The question here is which biaxial strain in the (0001) plane gives HfN (NiAs type) a volume per atom of 11.1 Å³, within 0.1 Å³. It is answered by a series of PBEsol calculations in VASP. Calculations are available only at the settings -3, -1.5, 0, +1.5 and +3 %.

The search begins at 0 %, where the result is 11.3 Å³.

The value so far is too high. Since stretching a crystal usually gives it more volume, the next run used -1.5 %, which gave 11.1 Å³. Since this value is within the tolerance of the target value, no further runs are needed.